Using GPAW at the PBE+D3(BJ) level, we searched for the biaxial strain in the (0001) plane giving ZnPbI4 (P3m1) a minimum direct gap of 1.78 eV, within 0.02 eV. Calculations can only be run at the following settings: -2.4, -1.2, 0, +1.2 and +2.4 %.

At −1.2 % the result is 2.14 eV. The value is above the target. With only one point the direction is unclear, so a second run at +1.2 % was made, giving 1.89 eV.

From the last two runs, a linear estimate gives roughly +2.3 %. The run at +2.4 %, the closest available, yields 1.78 eV. That falls within the tolerance, which ends the search after three runs.

The runs described above are listed below in the order in which they were carried out.

| strain (%) | minimum direct gap (eV) |
|---|---|
| −1.2 | 2.14 |
| 1.2 | 1.89 |
| 2.4 | 1.78 |